# Which of the crystals of three elements has the wanted density

Among 10 crystals of three elements, we look for one with a density of 6.32 g/cm³, within 0.40 g/cm³. Each candidate is calculated in turn with PBE in CP2K 2026.2. Each candidate's mean atomic mass is already available, as listed here.

```
candidate,mean atomic mass (u)
B2PN (R3m),16.7
Hf4C3N (R-3m),95.5
Al3As2P (Cm),43.6
NbNiSi (half-Heusler),59.9
TaNbN (P4/nmm),96.0
ZnPbS2 (R-3m),84.2
LaSiGe (P2/c),79.9
Y2ZnSe4 (spinel),79.9
TaAlO4 (P-4m2),45.3
Ti2GeC (P6_3/mmc),45.1
```

Earlier results for crystals of three elements show that those with a higher mean atomic mass mostly have a higher density. This guides the choice among the candidates. The first candidate is Hf4C3N, with a density of 13.03 g/cm³. Since the value exceeds the target, Al3As2P follows, with a lower mean atomic mass of 43.6 u. It yields 3.19 g/cm³. The last two results, joined by a straight line, reach the target at a mean atomic mass of about 60.1 u. Next comes NbNiSi, the closest left at 59.9 u, which gives 6.52 g/cm³. Its value matches the target of 6.32 g/cm³ within the tolerance, so this is the crystal the search looked for.